## Looking among crystals that contain zinc for a given minimum direct gap

The target is a minimum direct gap of 1.4 eV, within 0.1 eV, and the candidates are 11 crystals that contain zinc. Calculations with PBEsol in VASP 6.6.1 are run for one of them at a time.

From earlier calculations we already know the volume per atom of every candidate. They are collected here.

```json
[
  {"candidate": "Zn2SiGeAs4", "structure": "I-4", "volume per atom (Å³)": 21.9},
  {"candidate": "MgZn2S3", "structure": "I-4m2", "volume per atom (Å³)": 20.3},
  {"candidate": "Zn5Se4S", "structure": "I-4m2", "volume per atom (Å³)": 21.7},
  {"candidate": "Zn3HgTe4", "structure": "Cm", "volume per atom (Å³)": 29.5},
  {"candidate": "MgZnS2", "structure": "R3m", "volume per atom (Å³)": 20.8},
  {"candidate": "Hf2Zn2GeO8", "structure": "C2/m", "volume per atom (Å³)": 11.9},
  {"candidate": "Mg5ZnO6", "structure": "Cmmm", "volume per atom (Å³)": 9.4},
  {"candidate": "ZnGeO2", "structure": "Cmc2_1", "volume per atom (Å³)": 11.6},
  {"candidate": "MgZn5O6", "structure": "R3", "volume per atom (Å³)": 11.9},
  {"candidate": "Sc4ZnCdO8", "structure": "F-43m", "volume per atom (Å³)": 12.4},
  {"candidate": "Zn5PbTe5S", "structure": "P3m1", "volume per atom (Å³)": 28.6}
]
```

We are guided by earlier results for crystals that contain zinc, in which those with a larger volume per atom mostly show a smaller minimum direct gap.

For MgZn2S3, the first candidate, the minimum direct gap is 2.4 eV.

We are above the target, so we move to a larger volume per atom and take Zn5PbTe5S (28.6 Å³). The result is 0.5 eV.

Since the value is too low, we pick a candidate with a smaller volume per atom. That is Zn2SiGeAs4, at 21.9 Å³, which yields 0.6 eV.

That is too low, so we turn to a crystal with a smaller volume per atom: MgZnS2, whose volume per atom is 20.8 Å³. It gives 2.4 eV.

That is too high, so we turn to a crystal with a larger volume per atom: Zn5Se4S, whose volume per atom is 21.7 Å³. It gives 1.3 eV.

The search is complete after five runs, since this crystal meets the requirement.